# Crystals that contain nitrogen: finding a crystal by its density

Here the target is a density of 5.25 g/cm³, within 0.20 g/cm³. There are 11 crystals that contain nitrogen to choose from. We work through them one at a time with PBE in VASP 6.6.1. The known values of mean atomic mass for the candidates are as follows.

```
candidate,structure,mean atomic mass (u)
Al2GaN3,R-3m,27.62
Ta2NbN3,P-62m,82.80
Mg3Sn2N2,C2/m,48.34
MnCo2N2,P-3m1,40.16
Mg5SnN2,P1,33.53
B4As3N,Cm,35.25
MgScC2N2,C2/m,20.22
GeN,C222_1,43.32
Li3ZrN,P1,25.21
Sr3N,I4/mmm,69.22
AlIn3N2,P6/mmm,66.58
```

We use a rule from earlier results for crystals that contain nitrogen. A higher mean atomic mass usually comes with a higher density. This guides the choice.

The first candidate is Ta2NbN3. Its density comes out at 11.93 g/cm³. That is too high. So we pick a crystal with a lower mean atomic mass: Mg5SnN2, whose mean atomic mass is 33.53 u. It gives 3.15 g/cm³. A straight line through the last two results puts the target at a mean atomic mass of about 45.31 u. Of the candidates left, GeN comes nearest, at 43.32 u, and it gave 5.12 g/cm³. The search ends here. This crystal is the one.